**Exercise: choosing from crystals that contain magnesium by minimum direct gap**

Out of 10 crystals that contain magnesium, the aim was to find one with a minimum direct gap of 2.82 eV, allowing 0.10 eV. Candidates were calculated one after another with mBJ in VASP. The calculations started from structures that had been relaxed with PBEsol. Before any runs were made, the mean atomic mass of every candidate was available, and the table listed it.

```
candidate           mean atomic mass (u)
KNaMgF4 (I4mm)                      23.2
Mg2SiGeN4 (Pc)                      25.7
Mg4TeSeS2 (P3m1)                    46.0
Mg3Zn2CdO6 (Cm)                     34.3
MgZnO2 (Pm)                         30.4
MgZrAl2O6 (P4/mmm)                  26.5
Mg2ScGa3O8 (R-3m)                   30.8
Ca2MgSO6 (Fm-3m)                    23.3
MgPb3Se2S2 (Cm)                    108.5
Mg3ZnSn2O8 (R-3m)                   36.0
```

The choice was guided by earlier results for crystals that contain magnesium: among them, a higher mean atomic mass mostly came with a smaller minimum direct gap.

Starting with Mg2ScGa3O8, we found a minimum direct gap of 5.47 eV. Being too high, the result led to the choice of Mg4TeSeS2, a crystal with a higher mean atomic mass of 46.0 u, which yielded 2.67 eV. A straight line through the last two results put the target at a mean atomic mass of about 45.2 u. Of the remaining candidates, Mg3ZnSn2O8 came nearest, at 36.0 u, and gave 2.83 eV. The calculation for Mg3ZnSn2O8 gave 2.83 eV, which was within the tolerance, so the search ended there.